Using r2SCAN+D3(BJ) in the unnamed plane-wave code, we work through 13 crystals that contain oxygen, one at a time, in search of a density of 1.5 g/cm³ within 0.1 g/cm³.

The table below lists the known mean atomic mass of every candidate.

<table>
<tr><th>candidate</th><th>structure</th><th>mean atomic mass (u)</th></tr>
<tr><td>Ti3SnO8</td><td>Immm</td><td>33</td></tr>
<tr><td>SnO2</td><td>P4_2/mnm</td><td>50</td></tr>
<tr><td>SiO2</td><td>rutile</td><td>20</td></tr>
<tr><td>Na2TaNbO6</td><td>R3</td><td>42</td></tr>
<tr><td>ScNbO4</td><td>P2/c</td><td>34</td></tr>
<tr><td>H9C14NO</td><td>P2_1/c</td><td>8</td></tr>
<tr><td>MgZnCdO3</td><td>Cm</td><td>42</td></tr>
<tr><td>ZnCuSn2O4</td><td>P4/nmm</td><td>54</td></tr>
<tr><td>KWO3</td><td>cubic perovskite</td><td>54</td></tr>
<tr><td>TiSiO4</td><td>Cmmm</td><td>23</td></tr>
<tr><td>LaTi2AgO6</td><td>P4/mmm</td><td>44</td></tr>
<tr><td>Ba3SrNb2O9</td><td>P-3m1</td><td>55</td></tr>
<tr><td>SrO</td><td>NiAs type</td><td>52</td></tr>
</table>

Among crystals that contain oxygen, a higher mean atomic mass mostly goes with a higher density, according to earlier results. The search uses this to pick the next candidate. The first candidate is TiSiO4, and its density comes out as 4.3 g/cm³. The result is too high. A lower mean atomic mass points to H9C14NO, with 8 u, and the calculation gives 1.5 g/cm³. This gives 1.5 g/cm³ for H9C14NO, close enough to 1.5 g/cm³, and two runs complete the search.